On the biaxial strain in the (0001) plane required for a chosen volume per atom in GaAlAs2 (P3m1)

The aim is to find the biaxial strain in the (0001) plane that brings the volume per atom of GaAlAs2 (P3m1) to 23.34 Å³ with a tolerance of 0.05 Å³. Calculations are carried out at the PBEsol level in VASP 6.6.1. No settings other than -1.5, -0.75, 0, +0.75 and +1.5 % were included in the calculations.

The search begins at 0 %, where the value is 22.80 Å³. The result to date is too low. It is established that stretching a crystal usually gives it more volume, so the search continues with +0.75 %, for which a value of 23.07 Å³ is obtained. A straight line through the last two runs reaches the target at approximately +1.50 %. The nearest available setting, +1.5 %, gives 23.34 Å³. The target is reproduced within the tolerance, and the search terminates at this point.